We want to find the thickness of a film with (100) faces at which GeO2 (rutile) has an ionisation energy of 8.197 eV, give or take 0.010 eV. To get there we run PBE calculations in VASP 6.6.1. The settings we can run are 6.7, 11.2, 15.6 and 20.1 Å, and those are the only ones available to us.

First we try 11.2 Å. The result is 8.289 eV.

That is too high, and from one run we can't tell which way to go. So we try 6.7 Å as well, which gives 8.442 eV.

That made things worse, which tells us to go the other way. At 15.6 Å we get 8.228 eV.

The last step helped but didn't go far enough. At 20.1 Å, further along, we get 8.199 eV.

That is within the tolerance, and the search stops after four runs.